**Strain along [11-20] under uniaxial stress as a control parameter for the minimum direct gap of Si7SnC8 (P3m1)**

At which strain along [11-20] under uniaxial stress does the minimum direct gap of Si7SnC8 (P3m1) reach 2.288 eV, within 0.002 eV? This section answers the question with PBE calculations in SIESTA 5.4.2. Calculations are available only at -1.5, 0, +1.5 and +3 %.

The search starts at 0 %, where the result is 2.276 eV. The value falls short of the target, but one run alone does not reveal the direction to go. A second run at −1.5 % gives 2.143 eV. Since the step took the result further from the target, the next run goes the opposite way, to +1.5 %. The result is 2.284 eV. This moved toward the target without reaching it. Continuing in the same direction to +3 % gives 2.289 eV. The target of 2.288 eV is met at +3 %, where the value is 2.289 eV. The search required four runs.